The aim is to find which of 14 crystals of space group R-3m has a density of 13.812 g/cm³, to within 0.400 g/cm³. The density is calculated for one candidate at a time with PBEsol in Quantum ESPRESSO. Known values of mean atomic mass for the candidates are as follows.

| candidate | mean atomic mass (u) |
|---|---|
| LiCrO2 | 23 |
| LaCu2Si | 74 |
| KInO2 | 46 |
| Hf2AgN3 | 84 |
| HfTaC2 | 96 |
| NiCuRu2 | 81 |
| RuWN2 | 78 |
| Ti2HC | 27 |
| SrHfN2 | 74 |
| Na | 23 |
| ZrHfO4 | 56 |
| Sc | 45 |
| Al4NiPtRu2 | 70 |
| Ta2Nb2WC5 | 79 |

Candidates are picked using a trend seen in earlier results for crystals of space group R-3m, where a higher mean atomic mass mostly goes with a higher density.

1. The first candidate is ZrHfO4, with a density of 8.598 g/cm³.
2. The result falls short of the target, so a crystal with a higher mean atomic mass is needed. Hf2AgN3, with 84 u, gives 10.431 g/cm³.
3. Since this lies below the target, the next candidate is HfTaC2, with a higher mean atomic mass of 96 u. It gives 13.813 g/cm³.

That matches the target of 13.812 g/cm³, and the search stops after three runs.